Screening crystals of space group C2/c for a target mean nearest-neighbour distance

This section follows a search through 10 crystals of space group C2/c for a mean nearest-neighbour distance of 2.106 Å, with a tolerance of 0.030 Å, where each candidate was calculated in turn with PBE in VASP.

Each candidate's mean atomic mass, available before the search, appears in the table below.

```
candidate  mean atomic mass (u)
NaInSi2O6                  29.0
SrLaI4                    122.4
ScInN2                     46.9
NaAlSi2O6                  20.2
Mg3ZnO4                    25.3
Co2Ir                     103.4
BaS2                       67.2
Li5HfP3                    34.0
V2O5                       26.0
NaGaSi2O6                  24.5
```

For crystals of space group C2/c, previous results indicate that the mean nearest-neighbour distance is mostly larger when the mean atomic mass is higher, and the search made use of this. The first candidate is NaGaSi2O6, whose mean nearest-neighbour distance comes out as 1.741 Å. Since the result lies below the target, the next candidate has a higher mean atomic mass. It is ScInN2, at 46.9 u, and it gives 2.264 Å. A linear estimate from the two latest results places the target near a mean atomic mass of 40.1 u, so Li5HfP3, whose mean atomic mass of 34.0 u is the closest among those remaining, is next. It gives 2.527 Å. Against the expected trend, the result for Li5HfP3 lies further from the target, a sign that more than the mean atomic mass matters. The search proceeds. To bring the value down, the search moves to a lower mean atomic mass and takes Mg3ZnO4 (25.3 u), which gives 2.123 Å. This crystal meets the target within the tolerance and ends the search.